We search 12 crystals that contain sulfur for a band gap of 0.936 eV within 0.030 eV, calculating each candidate separately with PBEsol+D3 in PySCF. We take the crystal structures from relaxations carried out with PBE.

Each candidate comes with a known mean atomic mass, listed below.

| candidate | structure | mean atomic mass (u) |
|---|---|---|
| InS | Pnnm | 73.4 |
| CdHg3Sb4S8Cl4 | Pm | 80.0 |
| CdS | wurtzite | 72.2 |
| CdSbS2Cl | Pnma | 66.7 |
| HgSbS2Cl | Pnma | 84.4 |
| Cd3HgSb4S8Cl4 | Pm | 71.2 |
| CdHgSb2S4Cl2 | Pmn2_1 | 75.6 |
| Li2S | antifluorite | 15.3 |
| Cs5AgSeS2 | Cm | 101.7 |
| Cs5AgS3 | P-62m | 96.5 |
| CdS | zinc blende | 72.2 |
| Cs5AgSe2S | Cm | 106.9 |

The search draws on a trend from earlier results: crystals that contain sulfur with a higher mean atomic mass mostly have a smaller band gap.

1. We start with CdSbS2Cl, whose band gap comes out as 1.509 eV.
2. The result exceeds the target. We pick HgSbS2Cl, with a higher mean atomic mass of 84.4 u, and obtain 0.908 eV.

This crystal meets the target, and the search ends.